Screening crystals of three elements for a target maximum zone-centre phonon frequency without LO shift

Using UPET 0.3.1 with PET-OMat-S, I determine which of 9 crystals of three elements has a maximum zone-centre phonon frequency without LO shift of 724 cm⁻¹, to within 20 cm⁻¹, by calculating one candidate after another. Known values of the mean nearest-neighbour distance, from earlier calculations, for each candidate:

```
candidate          mean nearest-neighbour distance (Å)
Ti4Si3Ge (P2/m)                                 2.6183
Co2AgPd (P2/m)                                  2.6938
InB3P4 (P-4m2)                                  2.0651
Sc7GaN8 (R-3m)                                  2.2386
MgZn2Hg (Heusler)                               2.8835
Ti2Pb3S7 (I4/mmm)                               2.5522
TaCr5N6 (Cm)                                    2.0120
MgMnF4 (Cmmm)                                   2.0447
CeCdNi4 (F-43m)                                 2.6308
```

For crystals of three elements, earlier results show the mean nearest-neighbour distance and the maximum zone-centre phonon frequency without LO shift mostly moving in opposite directions: a larger mean nearest-neighbour distance, a lower maximum zone-centre phonon frequency without LO shift. I choose the candidates with this in mind.

1. I start with MgZn2Hg. Its maximum zone-centre phonon frequency without LO shift comes out as 181 cm⁻¹.
2. Since the result falls short of the target, I choose InB3P4, with a smaller mean nearest-neighbour distance of 2.0651 Å. It yields 736 cm⁻¹.

This crystal is the one I was looking for, so the search ends here.